The target is a minimum direct gap of 6.76 eV, within 0.20 eV, among 15 crystals of space group I4/mmm that contain fluorine. Calculations with PBEsol in Quantum ESPRESSO 7.5 were done for one candidate at a time.

The table below lists the volume per atom of each candidate, taken from earlier calculations.

<table>
<tr><th>candidate</th><th>volume per atom (Å³)</th></tr>
<tr><td>Na5Br4F</td><td>25.512</td></tr>
<tr><td>K2MgF4</td><td>14.692</td></tr>
<tr><td>Na3Cl2F</td><td>19.304</td></tr>
<tr><td>Na2Li3F5</td><td>10.130</td></tr>
<tr><td>Li3Cl2F</td><td>14.238</td></tr>
<tr><td>K2CdCl2F2</td><td>25.471</td></tr>
<tr><td>Ag5Cl4F</td><td>20.412</td></tr>
<tr><td>K2ZnCl2F2</td><td>22.493</td></tr>
<tr><td>Na3Li2F5</td><td>10.992</td></tr>
<tr><td>K2HgCl2F2</td><td>26.475</td></tr>
<tr><td>Ba3Sc2O5F2</td><td>15.671</td></tr>
<tr><td>Au5Cl4F</td><td>27.400</td></tr>
<tr><td>Mg3Br4F2</td><td>25.075</td></tr>
<tr><td>Na3In2F5</td><td>15.168</td></tr>
<tr><td>Rb2MgF4</td><td>16.117</td></tr>
</table>

Earlier results for crystals of space group I4/mmm that contain fluorine show that those with a larger volume per atom mostly have a smaller minimum direct gap, and this was used to guide the choice of candidates.

The search started with K2ZnCl2F2, giving a minimum direct gap of 4.68 eV. The result falls short of the target, so Ba3Sc2O5F2 was chosen for its smaller volume per atom (15.671 Å³). It gives 4.17 eV. For Ba3Sc2O5F2 the value went the wrong way, which shows that the volume per atom does not decide everything. The search carries on from here. Since the result is too low, I moved to Na2Li3F5, whose volume per atom is smaller at 10.130 Å³, and this gives 6.88 eV. The result is within the tolerance of the target, which means this is the crystal being looked for. The search took three runs.